# Search for the biaxial strain in the (001) plane that gives Zr2Hf5C7 (I4/mmm) the wanted density

Calculations with PET-OMAD-S (UPET 0.3.1) were used to establish which biaxial strain in the (001) plane brings the density of Zr2Hf5C7 (I4/mmm) to 11.366 g/cm³, with a tolerance of 0.040 g/cm³. At -3, -2, -1 and 0 %, and at no other setting, runs could be performed.

Starting at 0 %, the calculation yields 11.098 g/cm³. It is known that stretching a crystal usually lowers its density. With the current value too low, -1 % is chosen next and yields 11.287 g/cm³. The last step went in the right direction but not far enough, so the next run is at -3 %, which gives 11.680 g/cm³. Since the results at -3 % and -1 % bracket the target, -2 % is tried next. It gives 11.482 g/cm³. For the neighbouring settings -2 % and -1 %, the results lie on either side of 11.366 g/cm³, yet neither is close enough. The search therefore ends without a match. The nearest result, 11.287 g/cm³, belongs to -1 %, and a linear estimate puts the target at about -1.4 %.